**Finding the thickness of a film with (10-10) faces that gives CdS (wurtzite) a chosen band gap**

For CdS (wurtzite), we want the thickness of a film with (10-10) faces that gives a band gap of 1.591 eV within 0.030 eV. Calculations with PBE in Quantum ESPRESSO 7.5 settle this. We can run the calculations at 3.6, 7.3, 10.9 and 14.6 Å, and at no other settings.

The first run, at 10.9 Å, gives 1.435 eV. The result lies too low. A single run shows no direction, so we add one at 7.3 Å, giving 1.598 eV. The run at 7.3 Å gives 1.598 eV, which meets the target of 1.591 eV. This took two runs.